The question is which of 11 point defects in crystals that contain arsenic has a change in volume per atom of -0.472 %, within 0.100 %. We calculate the change in volume per atom with MACE-MPA-0 in MACE 0.3.16, one candidate at a time. We start from the distance to the site's neighbours of each candidate, which earlier calculations provide:

```
candidate,crystal structure,defect,mean distance to neighbours (Å)
GaAs,zinc blende,"Fe-doped, cell of 32 atoms",2.40
GaInAs2,P-4m2,"S-doped, cell of 32 atoms",2.60
AlGaAsP,R3m,"In-doped, cell of 28 atoms",2.59
Al4As3P,Pmm2,6.25% Pb,2.71
Ga3SbAs2,P3m1,5.56% Sn,2.74
Al8As5P3,Cm,"Se-doped, cell of 32 atoms",2.55
Al6SbAs5,P3m1,"Ge-doped, cell of 48 atoms",2.48
GaIn2As2P,Imm2,"Ti-doped, cell of 30 atoms",2.51
Li2NbAsO6,R3,"Hf-doped, cell of 40 atoms",2.09
AlIn2As3,I-4m2,"Si-doped, cell of 30 atoms",2.52
Ga5InAs6,Pm,"C-doped, cell of 48 atoms",2.08
```

We let earlier results guide the search. For point defects in crystals that contain arsenic, those with a larger distance to the site's neighbours have mostly shown a larger change in volume per atom. The search begins with Ti-doped GaIn2As2P, with a change in volume per atom of -1.169 %. That is too low, so the next candidate should have a larger distance to the site's neighbours. We chose S-doped GaInAs2, whose distance to the site's neighbours is 2.60 Å, and it gives -0.571 %. That matches the target of -0.472 % within the tolerance, and the search ends after two runs.